### Picking one of the crystals of space group I4/mcm by its density

Using optB86b-vdW in VASP, we calculate the density of 8 crystals of space group I4/mcm, one at a time, until we find one at 4.862 g/cm³ within 0.100 g/cm³. The following table gives the known mean atomic mass for every candidate.

| candidate | mean atomic mass (u) |
|---|---|
| GaInTe2 | 109.9 |
| GaHgTe2 | 131.4 |
| CuSn2 | 100.3 |
| Al2Cu | 39.2 |
| PdPb2 | 173.6 |
| Al2Pt | 83.0 |
| Mn2P | 46.9 |
| TlS | 118.2 |

Earlier results for crystals of space group I4/mcm show that those with a higher mean atomic mass mostly have a higher density as well. We use this to guide the choice among the candidates.

First up is CuSn2. Its density is 7.923 g/cm³. We are too high, which points to a crystal with a lower mean atomic mass. With 46.9 u, Mn2P fits, and it gives 7.260 g/cm³. The value lies above the target, so we turn to Al2Cu, whose mean atomic mass of 39.2 u is lower. It comes out at 4.413 g/cm³. At this point the search has run out of candidates. Based on what we have computed and on the rule we followed, a crystal with a mean atomic mass between 39.2 u and 46.9 u is what we need, yet no untried candidate has one. Of everything computed in three runs, Al2Cu came closest with 4.413 g/cm³.